Adjusting the share of Ga replaced by In to obtain a chosen lattice parameter c for AlGaAsP (R3m)

The aim is to find the share of Ga replaced by In at which the lattice parameter c of AlGaAsP (R3m) reaches 7.01 Å, within 0.01 Å. Calculations with PET-OMAD-S+D3(BJ) in UPET 0.3.1 are used to answer this. Only the settings 0, 33.3, 66.7 and 100 % were available for the runs.

The search begins at 0 %, with a result of 6.75 Å. The opening run sat at one end of the available settings, and the value it produced was too low. The remaining candidates all lie on one side, so 66.7 % comes next. Its result is 6.90 Å. Since the change was in the right direction but too small, the next calculation goes further, to 100 %, and gives 7.00 Å. Since this falls within the tolerance, the search is finished.